### Which strain along [001] under uniaxial stress gives Ba2TiSnO6 (P4/mmm) the wanted minimum direct gap

Question: for which strain along [001] under uniaxial stress is the minimum direct gap of Ba2TiSnO6 (P4/mmm) equal to 1.696 eV, within 0.010 eV? I settle it with calculations at the PBE level in SIESTA 5.4.2. Only the following settings can be computed: -1.2, 0, +1.2 and +2.4 %.

I start at 0 %, which gives 1.598 eV. The value is below the target. To learn which direction raises it, I run a second point at +1.2 % and get 1.505 eV.

The straight line through the last two runs crosses the target at about -1.3 %. I therefore calculate at -1.2 %, the nearest setting, which yields 1.693 eV. I am now within the tolerance of the target and stop after three runs.